Setting the biaxial strain in the (0001) plane to reach a wanted density of states near the Fermi level for FeCl2 (R-3m)

We want the biaxial strain in the (0001) plane that brings the density of states near the Fermi level of FeCl2 (R-3m) to 0.79 states/eV per atom, with a tolerance of 0.01 states/eV per atom. To find it, we run calculations with PBEsol in GPAW 26.7.0 at several settings. Keep in mind that the geometries come from an earlier relaxation with rev-vdW-DF2. Keep in mind that results can be obtained for -0.75, 0, +0.75 and +1.5 % only, so those are the settings we can check.

As a starting point we take 0 %, which gives 0.76 states/eV per atom. Since the result is too low and one point says nothing about the trend, we also try +1.5 %. This gives 0.82 states/eV per atom. A linear estimate from the last two runs puts the target at roughly +0.75 %. The nearest setting we can use is +0.75 %, which gives 0.79 states/eV per atom. That meets the target: at +0.75 %, the value is 0.79 states/eV per atom, which is close enough to 0.79 states/eV per atom. The search took three runs.